The question here is at which biaxial strain in the (010) plane the volume per atom of Ti2W2Si3Ge (Pmm2) reaches 15.465 Å³, within 0.040 Å³. We answer it with revPBE calculations in SIESTA 5.4.2. Runs can be done at -2, -1, 0, +1 and +2 %, but not at any setting in between or beyond.

We start at -1 % and get 15.097 Å³.
The current result is too low. Given that stretching a crystal usually gives it more volume, the setting 0 % is the sensible next step, and it yields 15.286 Å³.
A straight line through the last two runs reaches the target at about +0.9 %. The nearest available setting is +1 %, which gives 15.468 Å³.
That meets the target of 15.465 Å³. The search is complete after three runs.

The following table gathers the runs above, listed in the sequence in which they were performed.

| strain (%) | volume per atom (Å³) |
|---|---|
| -1 | 15.097 |
| 0 | 15.286 |
| 1 | 15.468 |